I ask at which biaxial strain in the (100) plane the onset of strong absorption of SrSnO3 (Imma) reaches 2.891 eV, within 0.030 eV, and answer it with PBEsol calculations in VASP. Only the settings -2, -1, 0, +1 and +2 % are open to calculation.

The run at +1 % comes first and gives 3.034 eV.

That is too high, and one run does not show which way to go, so I make a second run at 0 %. It gives 3.163 eV.

Drawing a straight line through the two latest results, I expect the target at roughly +2.1 %. The nearest setting I can use is +2 %. It gives 2.890 eV.

This meets the target of 2.891 eV within the tolerance, so no further run is needed.